We want to find the strain along [111] under uniaxial stress at which the transverse strain of CdAg (CsCl type) comes to -0.56 %, to within 0.06 %, and use PET-OMAD-S calculations in UPET for this purpose. Runs exist for -2.4, -1.2, +1.2 and +2.4 % and for no other settings, so the question has to be answered on this grid.

The first run, at +1.2 %, gives -0.30 %. Our current result is too high. We know from physics that a crystal that is stretched in one direction usually shrinks across it. This points to +2.4 % as the next setting, and the calculation gives -0.60 %. This agrees with the target within the tolerance, which concludes the search. Between the runs, an interpolation places the exact value of -0.56 % at about +2.24 %.